At which share of Cl replaced by I does CsPbCl3 (cubic perovskite) attain a band gap of 2.03 eV within 0.04 eV? I address this question with HSE06 in VASP. The structures used here had been relaxed beforehand with r2SCAN, a different method. The settings available to me were 0, 33.3, 66.7 and 100 %, and I have no results in between.

The initial run at 33.3 % gives a value of 2.25 eV. The value lies above the target. With only one point I cannot tell the direction, so I try 0 % next and obtain 2.89 eV. Since the last step went the wrong way, I run at 66.7 % on the other side and find 2.10 eV. Since the previous step went the right way but not far enough, the next run is at 100 %. The result is 2.01 eV. The result agrees with 2.03 eV within the tolerance, which concluded the search. In total I made four runs.